Finding the biaxial strain in the (100) plane that gives HfO2 (P2_1/c) its target mean nearest-neighbour distance

For HfO2 (P2_1/c), we are looking for the biaxial strain in the (100) plane that gives a mean nearest-neighbour distance of 2.0790 Å within 0.0005 Å. Each run is a PBE calculation in ABINIT. The available settings are -1.5, -1, -0.5 and 0 %, and nothing in between can be run.

First up is the run at 0 %, which gives 2.0824 Å. Our current value is too high, and stretching a crystal usually moves its atoms apart. That tells us which side to search, so the next setting was -0.5 %, giving 2.0787 Å. This meets the target of 2.0790 Å within the tolerance, and the search is finished. For exactly 2.0790 Å, interpolation between the runs gives a setting of about -0.459 %.